Task: find the biaxial strain in the (0001) plane that gives ZnS (P6_3mc) a minimum direct gap of 3.426 eV, within 0.008 eV. The answer comes from HSE06@PBE calculations done in GPAW. The structures come from an earlier relaxation with PBEsol. The available settings are -1.6, -0.8, 0, +0.8 and +1.6 %, and no others can be run.

The search starts at +0.8 %. The result is 3.343 eV. The value is too low. With only one run the direction is unknown, so the next run is at +1.6 %. It gives 3.238 eV. Drawing a straight line through the last two results puts the target near +0.17 %. The next run is at 0 %, the nearest setting available, and gives 3.421 eV. This result is close enough to the target, so no further run is needed.